**A search among crystals that contain germanium for a chosen minimum optical phonon frequency**

The question was which of 12 crystals that contain germanium has a minimum optical phonon frequency of 89.6 cm⁻¹, within 4.0 cm⁻¹. The minimum optical phonon frequency had to be calculated with r2SCAN in the unnamed code for one candidate at a time.

For each candidate, the volume per atom has been calculated previously and is given in the following table.

```
candidate     structure  volume per atom (Å³)
SiGe3              P3m1                 22.03
Si2GeSnO8            C2                 15.11
Mg2SiGeSe6           R3                 21.89
Ge3Sn            P6_3mc                 25.83
MgGeAsP      I2_12_12_1                 23.31
PtWGe2          Heusler                 15.07
Si3GeO8            C2/m                  8.15
SiGe               R-3m                 21.39
LaAl2Ge2          P-3m1                 22.50
TiGeO4           I4_1/a                  9.46
BeGeAs2           I-42d                 19.78
BaLiAgGeSe4         I-4                 26.34
```

For crystals that contain germanium, earlier results indicate that the minimum optical phonon frequency is mostly lower where the volume per atom is larger. The choice of candidates followed this.

For PtWGe2, the first candidate, the result was 120.7 cm⁻¹. Since this exceeds the target, I turned to a crystal with a larger volume per atom, namely BeGeAs2 (19.78 Å³), and obtained 106.2 cm⁻¹. Joining the last two results by a straight line suggests a volume per atom of about 25.17 Å³. I took Ge3Sn (25.83 Å³), the nearest of those left, and obtained 41.5 cm⁻¹. From a linear estimate through the last two results, a volume per atom of about 21.33 Å³ would be needed. The nearest candidate left was SiGe, at 21.39 Å³, giving 92.1 cm⁻¹. This crystal is therefore the one sought, found after four runs.